Among 11 crystals that contain arsenic, we look for one whose maximum zone-centre phonon frequency without LO shift comes to 325.0 cm⁻¹, with a tolerance of 6.0 cm⁻¹. We compute the maximum zone-centre phonon frequency without LO shift candidate by candidate, using r2SCAN in GPAW.

From earlier calculations, I already know the mean nearest-neighbour distance of every candidate:

| candidate | structure | mean nearest-neighbour distance (Å) |
|---|---|---|
| Ga3AlAs4 | Amm2 | 2.4579 |
| NaTiAs | P4/nmm | 2.7426 |
| AlInAs2 | P-3m1 | 2.6986 |
| AlAs | rock salt | 2.6337 |
| AlIn2SbAs2 | P3m1 | 2.6204 |
| TaNb3As2P2 | Pmm2 | 2.5596 |
| ZnBiAsSe | R3m | 2.5462 |
| AlB3As4 | P-43m | 2.1626 |
| Ga3Sb2As | I-4m2 | 2.5712 |
| SrFe2As2 | I4/mmm | 2.4956 |
| ScNiAs | half-Heusler | 2.5102 |

For crystals that contain arsenic, earlier results link a larger mean nearest-neighbour distance to a lower maximum zone-centre phonon frequency without LO shift in most cases, and this guides the choice. We start with Ga3Sb2As, whose maximum zone-centre phonon frequency without LO shift comes out at 247.9 cm⁻¹. Because the result is too low, we move to a smaller mean nearest-neighbour distance and choose Ga3AlAs4 (2.4579 Å). Its result is 367.9 cm⁻¹. A straight line through the last two results places the target at a mean nearest-neighbour distance of about 2.4984 Å. Of the remaining candidates, SrFe2As2 comes closest (2.4956 Å), and it gives 322.4 cm⁻¹. This matches 325.0 cm⁻¹ within the tolerance, so the search ends here after three runs.